At which biaxial strain in the (010) plane does the mean nearest-neighbour distance of TiTaSi2 (Cmmm) come to 2.516 Å, within 0.003 Å? We determine this with LDA in the unnamed plane-wave code. The available settings are -0.8, 0, +0.8 and +1.6 %, and no others.

The first run, at 0 %, gives 2.539 Å. The value so far is too high. Since stretching a crystal usually moves its atoms apart, the next run moves to −0.8 %, which gives 2.518 Å. The result meets the target within the tolerance, and the search stops after two runs.